At which pressure does the minimum direct gap of AlB3N4 (Imm2) hit 3.83 eV, within 0.01 eV? We find out by running HSE03 calculations in the unnamed plane-wave code. We did not relax the structures in this step. That had already been done with PBE+D3(BJ). For this study, runs are limited to 0, 1.5, 3 and 4.5 GPa, with nothing in between.

The first run, at 0 GPa, gives 3.99 eV.

Run one was already at the end of the range, and the value was too high. That leaves one direction to go, so the next run used 3 GPa. Result: 3.83 eV. The search ends here, since this is within the tolerance. Total: two runs.